The search concerns 14 crystals that contain copper, of which one with a shear modulus of 48.1 GPa (within 3.0 GPa) is wanted. Each shear modulus is calculated separately with r2SCAN in VASP.

Values of the volume per atom, obtained in earlier calculations, are given for each candidate in the following table.

```
candidate          structure  volume per atom (Å³)
Cu2HgSiS4              I-42m                  19.2
Mg2AlCuSe4             I-42m                  23.8
CuI              zinc blende                  27.3
HfCu               CsCl type                  16.6
TiCu               CsCl type                  14.4
In2CuBiSe2             I-4m2                  28.9
CuO                 P4_2/mmc                  10.8
Cu2Se           antifluorite                  16.1
Al3Cu                 P4/mmm                  14.6
NbAlCuPt               F-43m                  15.0
AlNiCuIr                Pmmm                  12.3
Al3CuAs2S2             P-4m2                  20.5
YCuO3       cubic perovskite                  10.5
TiCdCu2Se4             I-42m                  23.3
```

Earlier results for crystals that contain copper show that a larger volume per atom mostly goes with a lower shear modulus. This is used to guide the choice.

1. Al3CuAs2S2 is calculated first and yields 39.9 GPa.
2. Too low a value is obtained, so the search moves to a smaller volume per atom. For Cu2HgSiS4, with 19.2 Å³, the result is 30.8 GPa.
3. The value obtained for Cu2HgSiS4 does not follow the expected tendency and moves away from the target. The volume per atom alone is thus not decisive, and the search proceeds. As the value is too low, NbAlCuPt is calculated next, its volume per atom being smaller at 15.0 Å³. The result is 33.7 GPa.
4. The result falls short of the target, and a candidate with a smaller volume per atom is therefore chosen, namely AlNiCuIr (12.3 Å³). It yields 88.0 GPa.
5. From a linear estimate through the last two results, the target corresponds to a volume per atom of about 14.3 Å³. The closest remaining candidate is TiCu, with 14.4 Å³, which yields 47.8 GPa.

The target value of 48.1 GPa is reached with this crystal, after five runs in total.